The aim was to find the pressure at which the lattice parameter a of ZrHf7C8 (C2/m) reached 10.3279 Å, within 0.0070 Å. This was determined by calculations with PET-OMat-S in UPET 0.3.1. Runs were possible only at the following settings: 0, 2.5, 5 and 10 GPa.

The initial setting was 0 GPa, for which 10.4029 Å was obtained. The current value was too high, and because pressure usually shortens the lattice parameters, the search turned to the side this implied. At 2.5 GPa the result was 10.3656 Å. A linear estimate from the last two runs placed the target near 5.0 GPa. The run was made at the closest available setting, 5 GPa, and gave 10.3295 Å. The value was within the tolerance, so the search concluded after three runs.